We search 10 crystals of space group Pm for one with a bulk modulus of 56 GPa, allowing 2 GPa either way. Each candidate is calculated on its own, with PET-MAD-S 1.6+D3(BJ) in UPET.

Earlier calculations give us the mean nearest-neighbour distance of every candidate, listed here:

```
candidate    mean nearest-neighbour distance (Å)
Al4AsP3                                     2.37
In10SbAsP8                                  2.56
In8Te2Se3S3                                 2.61
Sb4SeS3I4                                   2.72
Si3GeSn2N8                                  1.80
Mo4Te3S5                                    2.48
MgZn2CdSe4                                  2.48
Ga4AsP3                                     2.36
Cd3HgSe2S2                                  2.57
In4AsP3                                     2.55
```

Here is a helpful pattern from earlier results: among crystals of space group Pm, the bulk modulus mostly falls as the mean nearest-neighbour distance rises. So we let the mean nearest-neighbour distance guide our choice. First we calculate In4AsP3 and get a bulk modulus of 65 GPa. The value is above the target. We move to a larger mean nearest-neighbour distance and pick In8Te2Se3S3, with 2.61 Å, which gives 27 GPa. The linear estimate from the last two results is a mean nearest-neighbour distance of about 2.56 Å. Among those left, In10SbAsP8 is nearest at 2.56 Å, and its result is 63 GPa. Too high. So we look for a larger mean nearest-neighbour distance and choose Cd3HgSe2S2, at 2.57 Å. Its result is 56 GPa. This crystal meets the target of 56 GPa, so no more candidates need to be checked. In total the search took four runs.